### The strain along [0001] under uniaxial stress at which Sb (R-3m) reaches a given transverse strain

This part of the data set asks at which strain along [0001] under uniaxial stress the transverse strain of Sb (R-3m) reaches −0.36 %, within 0.04 %. The answer comes from calculations with PBE in CP2K 2026.2. The data set contains runs for -2.4, -1.2, +1.2 and +2.4 %, and for no other settings.

The search starts at −1.2 %, where the result is 0.23 %. The value so far is too high. Since a crystal that is stretched in one direction usually shrinks across it, the next run uses +2.4 %, which gives −0.44 %. Since the results at −1.2 % and +2.4 % lie on either side of the target, a run is made at +1.2 % in between. The result is −0.22 %. The search stops here without a setting that fits. The neighbouring settings +1.2 % and +2.4 % give results on both sides of −0.36 %, but both are outside the tolerance. The closer of the two is +2.4 %, with −0.44 %. A straight line between them suggests about +2.0 % as the point where the target would be met.